# Screening sheets that contain sulfur for a chosen electron affinity

Among 12 sheets that contain sulfur, I searched for one with an electron affinity within 0.1 eV of 5.8 eV, calculating the candidates one at a time with rev-vdW-DF2 in CP2K 2026.2. I had relaxed the crystal structures with PBE+D3(BJ) before these calculations.

Earlier calculations give the band gap of all candidates, as listed below.

| candidate | form | band gap (eV) |
|---|---|---|
| ZrHfS4 | single layer | 1.123 |
| In3Se2S | single layer | 1.606 |
| ZrHfSn2S8 | single layer | 1.305 |
| MoS2 | 3 layers | 0.982 |
| ZrSnS4 | single layer | 0.201 |
| Pt3SnSe6S2 | 2 layers | 0.638 |
| Hf3Se5S | single layer | 0.692 |
| NbReMo2S8 | single layer | 1.119 |
| ZrHf2Ti2S10 | 2 layers | 0.534 |
| Hf3TiS8 | 2 layers | 0.594 |
| ZnPS3 | single layer | 2.156 |
| WS2 | 3 layers | 1.111 |

For sheets that contain sulfur, earlier results indicate that a larger band gap mostly goes with a smaller value of electron affinity, and I chose the candidates with this in mind. For the first candidate, NbReMo2S8, the electron affinity is 4.5 eV. The result lies below the target, so the next candidate was ZrSnS4, with a smaller band gap of 0.201 eV. Its result is 6.6 eV. A straight line through the last two results puts the target at a band gap of about 0.551 eV. Of the remaining candidates, ZrHf2Ti2S10 comes closest (0.534 eV), and it gives 5.8 eV. This is the crystal sought, with a value that matches 5.8 eV within the tolerance.